Using PBEsol in CP2K, we went through 9 films with (11-20) faces that contain nitrogen one candidate at a time, looking for one with a work function of 2.283 eV, within 0.100 eV. Each candidate's mean nearest-neighbour distance is already available from earlier calculations, and we list these values here.

| candidate | crystal structure | film | mean nearest-neighbour distance (Å) |
|---|---|---|---|
| NbN(11-20) | WC type | 8.9 Å | 2.15 |
| TaN(11-20) | – | 9 Å, Ta at the surface | 2.14 |
| Nb2CN(11-20) | P-3m1 | 10.5 Å | 2.14 |
| Ta2VN3(11-20) | – | 9 Å, V at the surface | 2.10 |
| Ca2N(11-20) | – | 9 Å, Ca at the surface | 2.27 |
| Ta2WN3(11-20) | – | 9 Å, W at the surface | 2.13 |
| Ba4Ca6N5(11-20) | – | 9 Å, Ba at the surface | 2.36 |
| Ta2NbN3(11-20) | – | 9 Å, Nb at the surface | 2.15 |
| Sr4Ca6N5(11-20) | – | 9 Å, Sr at the surface | 2.32 |

Earlier results for films with (11-20) faces that contain nitrogen show that those with a larger mean nearest-neighbour distance mostly have a smaller work function, and we use this to guide the choice among them. Calculating Ba4Ca6N5(11-20) first, we find a work function of 1.946 eV. To bring the result up, we pick a crystal with a smaller mean nearest-neighbour distance, namely Sr4Ca6N5(11-20) (2.32 Å), and obtain 2.037 eV. The value lies below the target, so we move to Ca2N(11-20), whose smaller mean nearest-neighbour distance of 2.27 Å should help. It gives 2.239 eV. That result lies within the tolerance, which makes this crystal the one sought. The search took three runs in total.